Using SevenNet with SevenNet-0, we determine the share of Pb replaced by Sb at which the lattice parameter a of MnCo2Pb (Heusler) comes to 6.109 Å, allowing a tolerance of 0.005 Å. Runs are limited to 0, 25, 50, 75 and 100 %, and no intermediate settings are available.

The first run, at 100 %, gives 6.008 Å. A value that is too low at the outermost setting leaves only one direction for the search. The next run therefore used 75 %, and the value obtained was 6.029 Å. This step went the right way without reaching the target. Continuing in the same direction to 50 % gives 6.046 Å.

The last step went the right way but not far enough, so the next run is at 25 %, further on. It gives 6.074 Å. The direction was correct, but the step was not large enough, so a run at 0 % follows. It yields 6.108 Å. The result is within the tolerance of the target value, so no further runs are needed.